Search over biaxial strain in its plane for a chosen density of states near the Fermi level of ReMoS4 (single layer)

The density of states near the Fermi level of ReMoS4 (single layer) depends on the biaxial strain in its plane. The aim is a value of 0.589 states/eV per atom, within 0.004 states/eV per atom. The runs use PBE in the unnamed plane-wave code. Calculations are available only at -1.6, -0.8, 0, +0.8 and +1.6 %.

The first run is at −1.6 %. It gives 0.497 states/eV per atom. The first run used an extreme setting. Its value was too low. Only settings on one side remain. The next run uses 0 %. It gives 0.550 states/eV per atom. The direction is right, the step too short. The next setting is +0.8 %. It yields 0.578 states/eV per atom. The last step went the right way but not far enough. The next run is at +1.6 %, further on. It gives 0.588 states/eV per atom. This is within the tolerance. The search ends here.